At which pressure does RbIO4 (F-43m) have a volume per atom of 21.76 Å³, within 0.30 Å³? To be answered by AM05 calculations in SIESTA. Runs are available only at 0, 1.5, 3 and 6 GPa.

Initial setting 0 GPa, result 25.30 Å³. The result is too high, and pressure lowers the volume per atom. That points to 1.5 GPa, which was run next and gives 22.52 Å³. Still short of the target. Further on at 3 GPa gives 21.08 Å³. Search ends without a match. The target, 21.76 Å³, falls between the results for the adjacent settings 1.5 GPa and 3 GPa, and both miss the tolerance. 3 GPa comes closest with 21.08 Å³. A straight line between them crosses the target near 2.3 GPa.